**Setting the volume per atom of AlAgSe2 (I-42d) by varying the strain along [001] under uniaxial stress**

In this section I look for the strain along [001] under uniaxial stress that brings the volume per atom of AlAgSe2 (I-42d) to 24.10 Å³, within 0.01 Å³, with calculations done in the unnamed code at the PBEsol level. Only the settings -1, 0, +1 and +2 % were available for the runs.

At -1 %, the first calculation gives 24.00 Å³. Physics gives a clear hint here: stretching a crystal usually gives it more volume. With the value too low, the next setting to try was 0 %, and it produced 24.05 Å³. According to a straight line through the last two points, the target lies at about +1.0 %. The nearest setting that can be used is +1 %, which gives 24.10 Å³. This meets the target of 24.10 Å³ within the tolerance, which brought the search to an end.

For reference, every run from this search is collected in the following table, in the order they were made.

| strain (%) | volume per atom (Å³) |
|---|---|
| -1 | 24.00 |
| 0 | 24.05 |
| 1 | 24.10 |